I ask which of 16 crystals of space group F-43m that contain germanium has a volume per atom of 19.2 Å³, within 0.6 Å³, and calculate the volume per atom for one candidate at a time with PBE in VASP 6.6.1.

The table below gives the known mean atomic mass of all candidates.

| candidate | mean atomic mass (u) |
|---|---|
| PtSi4Ge | 63.3 |
| Ge2Sb | 89.0 |
| HoGe4Bi | 110.7 |
| Si15Ge | 30.9 |
| Ge5F | 63.7 |
| PdGeF4 | 42.5 |
| YGeF5 | 36.6 |
| GeSb4Se | 106.4 |
| WGe5 | 91.2 |
| PtSiGe4 | 85.6 |
| BaGeP4 | 55.6 |
| Ge2Sn | 88.0 |
| Ti2Ge | 56.1 |
| WSiGe4 | 83.7 |
| Ge | 72.6 |
| Li4TmGe | 44.9 |

I choose candidates with the help of earlier results for crystals of space group F-43m that contain germanium: in these, the mean atomic mass and the volume per atom mostly rise together, so a higher mean atomic mass points to a larger volume per atom.

I start with Ge2Sn and obtain 25.4 Å³. To bring the value down I take Ge5F, whose mean atomic mass of 63.7 u is lower. It yields 19.0 Å³. The search is complete after two runs, since this is the crystal sought.